At which biaxial strain in the (001) plane does the mean nearest-neighbour distance of Cd2SeS (P-4m2) come to 2.541 Å, within 0.001 Å? This is determined from PET-OMAD-S calculations carried out in UPET. The set of settings at which runs are possible is limited to -3.6, -2.4, -1.2 and 0 %.

The first run, at 0 %, gives 2.557 Å. The current value is too high. It is known that stretching a crystal usually moves its atoms apart. The search therefore moves to −2.4 %, which yields 2.547 Å. Linear estimation from the last two results places the target near −3.8 %. The closest setting available is −3.6 %, where the value is 2.541 Å. The target, 2.541 Å, is thus reached within the tolerance after three runs.